Which crystal to pick among crystals of three elements for a target minimum direct gap

Using LDA in GPAW 26.7.0, the minimum direct gap was calculated for one candidate at a time, to find which of 8 crystals of three elements reaches 1.5 eV, within 0.1 eV. Be aware that the structures were not relaxed with the same method. The relaxation was done earlier with r2SCAN. For each candidate the mean atomic mass is already known. It is listed here.

| candidate | mean atomic mass (u) |
|---|---|
| Al3SbAs2 (I-4m2) | 59 |
| HfPbO3 (P6_3/mmc) | 87 |
| ZnHgS2 (Cm) | 83 |
| GaPO4 (Pnma) | 27 |
| AsNO (Cc) | 35 |
| AlCuS2 (P6_3/mmc) | 39 |
| TiGeO4 (P312) | 31 |
| Ga2Se2S (Cm) | 66 |

The choice is guided by earlier results for crystals of three elements. In these, crystals with a higher mean atomic mass mostly have a smaller minimum direct gap. A first calculation for GaPO4 yields a minimum direct gap of 3.8 eV. Above the target, so the search turns to a higher mean atomic mass. For Ga2Se2S, with a mean atomic mass of 66 u, the result is 0.6 eV. A linear estimate from the last two results points to a mean atomic mass near 55 u. The closest remaining candidate is Al3SbAs2, at 59 u, which yields 1.0 eV. The result lies below the target. We therefore moved to a lower mean atomic mass and tried AlCuS2 (39 u), which gives 2.2 eV. The search aimed at 1.5 eV and ends here without a hit. The results so far, together with the rule used to choose candidates, put the mean atomic mass of the wanted crystal between 39 u and 59 u. No untried candidate lies in that window. Of the crystals computed, Al3SbAs2 came closest, with 1.0 eV.